Among 10 crystals that contain copper, we look for one whose band gap is 1.003 eV, to within 0.040 eV. Each candidate is calculated separately with PBEsol, using GPAW. The crystal structures were not relaxed with the same method. That step had already been done with HSE06.

Each candidate comes with a known mean atomic mass, listed here.

| candidate | structure | mean atomic mass (u) |
|---|---|---|
| CdCuAgSiTe4 | I-4 | 102.8 |
| AlCuTe2 | Pmn2_1 | 86.4 |
| MgMnCu4Si2S8 | Pm | 40.4 |
| In2CuAgTe2Se2 | C2 | 101.8 |
| AlCuTe2 | P-4m2 | 86.4 |
| CuAgHgSiTe4 | I-4 | 113.8 |
| MnCu2SiS4 | Pmn2_1 | 42.3 |
| CdCu2SiS4 | Pmn2_1 | 49.5 |
| AlCuTe2 | I-42d | 86.4 |
| VCuO3 | R-3 | 32.5 |

Earlier results for crystals that contain copper show that those with a higher mean atomic mass mostly have a smaller band gap. We use this to guide the choice of candidates.

1. For AlCuTe2 (P-4m2), the first crystal we calculate, the band gap is 0.621 eV.
2. The result is below the target. We therefore choose a candidate with a lower mean atomic mass, namely CdCu2SiS4 at 49.5 u, and obtain 0.882 eV.
3. That lies below the target, so we look for a lower mean atomic mass. The choice is MgMnCu4Si2S8, whose mean atomic mass is 40.4 u, and the result is 0.991 eV.

Since this falls within the tolerance, this crystal is the answer, found after three runs.